The search covers 13 crystals of four elements and looks for an effective hole mass of 1.35 mₑ, allowing 0.05 mₑ. Candidates are calculated singly with rVV10, using the unnamed plane-wave code. The following table gives the minimum direct gap of the candidates, taken from calculations made earlier.

| candidate | structure | minimum direct gap (eV) |
|---|---|---|
| Ca2TiSnO6 | P4mm | 2.59 |
| HfTa2GeO8 | Pmm2 | 1.24 |
| ZnGeSn2O4 | P4/nmm | 0.99 |
| Zr2Hf3SeS9 | Cm | 0.86 |
| Ge4SnTe4Se | R3m | 0.74 |
| ScGe2SbS5 | P3m1 | 0.89 |
| H15C14SO | P-1 | 0.74 |
| H4SeCN2 | Pnma | 2.76 |
| Sc3BiTe2Se4 | Cm | 0.88 |
| Sc3GeSbSe7 | P3m1 | 0.90 |
| Al2Bi2Te3S3 | Pm | 0.61 |
| Ge7SnSe7S | Pm | 0.77 |
| ScGeSb3S7 | P3m1 | 0.69 |

Earlier results for crystals of four elements indicate that a larger minimum direct gap mostly goes with a larger effective hole mass, and the workflow uses this to choose among the candidates.

Starting the search, Zr2Hf3SeS9 is calculated first and gives 0.72 mₑ. With the last result too low, ZnGeSn2O4 is chosen next for its larger minimum direct gap of 0.99 eV. Its calculation gives 1.37 mₑ. Since the result lies within the tolerance around the target of 1.35 mₑ, this crystal is the one sought, and the search is complete.